## A hunt through crystals that contain magnesium for a given formation energy

Among 12 crystals that contain magnesium, we seek one whose formation energy is -1.05 eV/atom, within 0.10 eV/atom. Calculations with r2SCAN in VASP 6.6.1 check the candidates one at a time. Past calculations have worked out the mean nearest-neighbour distance for each of these crystals. The table below collects them.

```
candidate   structure  mean nearest-neighbour distance (Å)
Mg5Au             R32                                3.006
K4Mg3NiF12      Im-3m                                2.148
MgHgO2           R-3m                                2.025
Mg4ZnO5        I4/mmm                                2.096
MgMn6Sn6       P6/mmm                                2.829
MgV2ZnO6         Amm2                                1.823
Mg6Sb3As         R-3m                                2.735
Mg3Cu2P2S      P4/mmm                                2.514
Mg2AlAgS4        Ama2                                2.328
Ca3MgO4          Pmmm                                2.288
Mg3Hg2S5        I-4m2                                2.484
CaMgMn3O8          Cm                                1.917
```

Earlier results for crystals that contain magnesium show a pattern. Those with a larger mean nearest-neighbour distance mostly have a higher formation energy. This guides the choice of the next candidate.

We start with K4Mg3NiF12. The result is -3.37 eV/atom. To bring the value up, we need a larger mean nearest-neighbour distance. MgMn6Sn6 has 2.829 Å and gives -0.05 eV/atom. A straight line through the last two results puts the target at a mean nearest-neighbour distance of about 2.624 Å. Of the crystals left, Mg3Cu2P2S comes closest, at 2.514 Å. It gives -0.65 eV/atom. A linear estimate puts the ideal mean nearest-neighbour distance at about 2.304 Å. Among those left, Ca3MgO4 is nearest with 2.288 Å. It gives -3.10 eV/atom. Draw a straight line through the last two points. It reaches the target at a mean nearest-neighbour distance of roughly 2.477 Å. Mg3Hg2S5, at 2.484 Å, is the closest match left. It gives -1.06 eV/atom. That is close enough to -1.05 eV/atom. The search among the crystals ends here.